Target: volume per atom of ScGaO3 (P6_3/mmc) equal to 10.92 Å³ within 0.01 Å³, varying strain along [0001] under uniaxial stress. Method PBEsol, code VASP. The setting can only take the values -2, -1, 0, +1 and +2 %.

Starting at 0 % gives 10.99 Å³.

The value so far is too high. Since stretching a crystal usually gives it more volume, the next setting to try is −2 %, which gives 10.92 Å³.

This meets the target within the tolerance. Total: two runs.